I wanted to find the strain along [010] under uniaxial stress at which Ga8SbP7 (Cm) has a density of 4.209 g/cm³, give or take 0.005 g/cm³, and used PET-OMat-S in UPET to get there. The only settings I can do runs at are 0, +1.5, +3 and +4.5 %.

My first run was at 0 %, which gives 4.246 g/cm³.

At this point the value is too high. Since stretching a crystal usually lowers its density, I moved to +1.5 %, which gave 4.211 g/cm³.

That meets the target within the tolerance, after two runs.